Calculations with PBEsol in GPAW 26.7.0 are used to find at which strain along [1-100] under uniaxial stress the mean nearest-neighbour distance of Ta3Al3C5 (P6_3/mmc) comes to 2.0836 Å, within 0.0005 Å. Only the settings -1, -0.5, 0, +0.5 and +1 % can be used.

At 0 %, the first run gives 2.0808 Å.

The value so far is too low. Since stretching a crystal usually moves its atoms apart, the next setting is +1 %. It gives 2.0834 Å. This is within the tolerance, so the search ends.